## Finding a crystal with a specified minimum direct gap among crystals of space group I-4

Among 14 crystals of space group I-4, one with a minimum direct gap of 3.807 eV (within 0.100 eV) is sought. Candidates are calculated one after the other with HSE06 in the unnamed code. The structures used were not relaxed with the present method but had been relaxed earlier with r2SCAN. Already known for each candidate is the mean atomic mass, as listed here:

<table>
<tr><th>candidate</th><th>mean atomic mass (u)</th></tr>
<tr><td>In2CuAuS4</td><td>77.30</td></tr>
<tr><td>ZnBeGe2N4</td><td>34.46</td></tr>
<tr><td>CaCdSn2P4</td><td>64.23</td></tr>
<tr><td>ZnCu2GeTe4</td><td>96.94</td></tr>
<tr><td>CuAgHgSnSe4</td><td>100.83</td></tr>
<tr><td>Ba2SiGeN4</td><td>53.93</td></tr>
<tr><td>AlGaAg2S4</td><td>55.09</td></tr>
<tr><td>ZrSnS4</td><td>56.36</td></tr>
<tr><td>ZnAg2GeTe4</td><td>108.02</td></tr>
<tr><td>AlGaCu2S4</td><td>44.00</td></tr>
<tr><td>AlGaAu2S4</td><td>77.36</td></tr>
<tr><td>BeAg2SnSe4</td><td>82.42</td></tr>
<tr><td>GaCuHg2Se4</td><td>106.29</td></tr>
<tr><td>ZrHfGe2O8</td><td>45.25</td></tr>
</table>

Among crystals of space group I-4, minimum direct gap mostly falls as mean atomic mass rises according to earlier results. This trend was used to pick the next candidate.

ZrSnS4 was calculated first and gives 2.551 eV. This is too low, so a crystal with a lower mean atomic mass is taken next: ZnBeGe2N4, with a mean atomic mass of 34.46 u. It gives 3.825 eV. This crystal meets the tolerance and is the one that was looked for.